A crystal with a minimum direct gap of 1.2 eV, within 0.1 eV, was sought among 9 crystals of space group R3m that contain phosphorus. The minimum direct gap was calculated for one candidate after another with r2SCAN in VASP 6.6.1. Before these calculations, the structures were relaxed with rev-vdW-DF2. The mean atomic mass is already known for every candidate and is listed below:

| candidate | mean atomic mass (u) |
|---|---|
| NbPb3PO8 | 67 |
| SiPbP2 | 74 |
| TaPb3PO8 | 74 |
| AgPO3 | 37 |
| InPO3 | 39 |
| NaPO3 | 20 |
| VPb3PO8 | 64 |
| Pb3AsPO8 | 66 |
| GePbAsP | 96 |

For crystals of space group R3m that contain phosphorus, a higher mean atomic mass has been found in earlier results to go mostly with a smaller minimum direct gap. The choice was guided by this. A value of 1.6 eV was obtained for InPO3, the first candidate. The result exceeded the target, and VPb3PO8, whose mean atomic mass was 64 u, was chosen for its higher mean atomic mass. It gave 3.5 eV. For VPb3PO8, the result went the wrong way, which shows that the mean atomic mass does not decide everything. The search was continued from there. To bring the result down, GePbAsP was taken next, as its mean atomic mass of 96 u is higher. It gave 0.7 eV. To bring the result up, SiPbP2 was taken next, as its mean atomic mass of 74 u is lower. It gave 1.2 eV. This agrees with the target of 1.2 eV within the tolerance, and the search was concluded with this crystal. In total, four runs were made.